## Reaching a wanted mean nearest-neighbour distance in Zr (hcp) by adjusting the biaxial strain in the (0001) plane

Our aim is to find the biaxial strain in the (0001) plane at which Zr (hcp) has a mean nearest-neighbour distance of 3.1459 Å, within 0.0020 Å. To this end we carry out a series of PBEsol calculations in VASP. We should keep in mind that runs are possible only at -3.6, -2.4, -1.2 and 0 %.

Our first run is made at 0 % and returns 3.1517 Å. To correct a value that is too high, we use the fact that stretching a crystal usually moves its atoms apart. It points to -2.4 % as the next setting, for which we find 3.1085 Å.

We know now that the target lies between the values at -2.4 % and 0 %. A run at -1.2 %, in between, gives 3.1467 Å. That falls within the tolerance, so no further runs are needed, and the search is complete after three runs. By interpolation between the runs, we can place the exact value of 3.1459 Å at roughly -1.23 %.